Thickness of a film with (10-10) faces and the mean nearest-neighbour distance of MgO (wurtzite)

Task: find the thickness of a film with (10-10) faces at which MgO (wurtzite) has a mean nearest-neighbour distance of 1.9593 Å (tolerance 0.0010 Å). Method: SevenNet-l3i5, in SevenNet 0.13.0. Restriction: the setting is limited to 8.6, 11.4, 14.3 and 17.2 Å.

First run, at 17.2 Å: 1.9647 Å.

Since the first run already sat at an end of the range and came out too high, every remaining candidate lies on one side of it. Next: 11.4 Å. Result: 1.9497 Å.

Target bracketed by 11.4 Å and 17.2 Å. Next: 14.3 Å, giving 1.9587 Å.

The target is 1.9593 Å, and this result is within the tolerance. Total: three runs.